We search 9 single layers that contain tellurium for an electron affinity of 4.49 eV, allowing 0.05 eV either way. One candidate at a time, the electron affinity is calculated with rVV10 in the unnamed plane-wave code.

The table below gives the band gap for each candidate, taken from earlier calculations.

| candidate | band gap (eV) |
|---|---|
| SiSbTe3 | 1.045 |
| TiGeTe6 | 0.358 |
| GeSnBi4Te8 | 0.671 |
| Bi4Sb2Te9 | 0.744 |
| Sn3TeSe8 | 0.368 |
| CoMoTeO6 | 0.643 |
| WTe2 | 1.023 |
| GeBiTe3 | 0.897 |
| BiSbTeSe2 | 0.795 |

For single layers that contain tellurium, earlier results point to an opposite trend: a larger band gap mostly means a smaller electron affinity. That trend guides our choice.

1. The search opens with SiSbTe3, whose calculated electron affinity is 4.15 eV.
2. Too low. The next candidate should have a smaller band gap, so we pick GeBiTe3, with 0.897 eV, and get 4.52 eV.

So this crystal is the one we were searching for, and we can stop here.